The question addressed here is which of 11 films that contain oxygen reaches an electron affinity of 3.516 eV, allowing a deviation of 0.100 eV. Candidates were calculated singly with vdW-DF-cx in VASP. The geometries were taken from an earlier relaxation performed with PBEsol.

The following table lists the band gap of each candidate, taken from earlier calculations.

```
candidate      crystal structure                    film  band gap (eV)
SnO2(001)                 rutile                   4.8 Å          0.519
Cu2O(111)                  Pn-3m                   9.8 Å          0.575
ZrO2(100)               P4_2/nmc                   9.0 Å          2.977
LaBiO4(001)                    –  10 Å, O at the surface          0.623
TiGeO4(010)                 Cmmm                  16.1 Å          1.063
SnSiO4(100)              P-42_1m                   8.9 Å          2.015
SiO2(100)                 rutile                  10.5 Å          4.776
ZrTiO4(001)                 P2/c                  10.2 Å          2.292
KLaTi2O6(100)              I-42m                  10.9 Å          2.429
SiGeO4(010)               P2_1/c                   4.3 Å          3.229
CsCNO(100)                  Pnma                  11.7 Å          4.021
```

For films that contain oxygen, earlier results indicate that the electron affinity is mostly smaller where the band gap is larger. The choice of candidates follows this tendency.

1. The value obtained for CsCNO(100), the starting candidate, is 1.853 eV.
2. The value lies below the target. KLaTi2O6(100), whose band gap is smaller at 2.429 eV, is therefore calculated next and gives 3.835 eV.
3. Linear estimate from the last two results: a band gap of about 2.685 eV. The closest remaining candidate is ZrO2(100), at 2.977 eV. It gives 2.241 eV.

No untried candidate has a band gap in the range from 2.429 eV to 2.977 eV, which is where the results so far and the guiding rule place the wanted crystal. The search therefore stops here. The nearest value obtained was 3.835 eV, for KLaTi2O6(100).